We search 10 crystals that contain bismuth for one with a volume per atom of 34.3 Å³, within 1.0 Å³, and calculate the volume per atom with PBE in VASP 6.6.1 for one candidate at a time. The table below lists the mean atomic mass of each candidate, which is already known.

| candidate | mean atomic mass (u) |
|---|---|
| Hg2BiBr (R3m) | 173 |
| La5Dy2Ni2Bi (P4/mbm) | 135 |
| La4BiSb (I4mm) | 148 |
| Y3Fe3Bi4 (Fdd2) | 127 |
| InBi2N3 (P-3m1) | 96 |
| Cs2AgBi (Cmcm) | 146 |
| ZrHf4CoBi9 (P4/n) | 183 |
| KSrSnBiO6 (F-43m) | 55 |
| CoRhBiAs (P3m1) | 111 |
| Li2BiAsF12 (P-1) | 33 |

The search relies on earlier results for crystals that contain bismuth, in which a higher mean atomic mass mostly comes with a larger volume per atom.

1. Our first calculation, for La5Dy2Ni2Bi, yields a volume per atom of 30.2 Å³.
2. To bring the value up, we take La4BiSb, a crystal with a higher mean atomic mass of 148 u. The result is 33.7 Å³.

The result identifies this crystal as the one sought, which completes the search.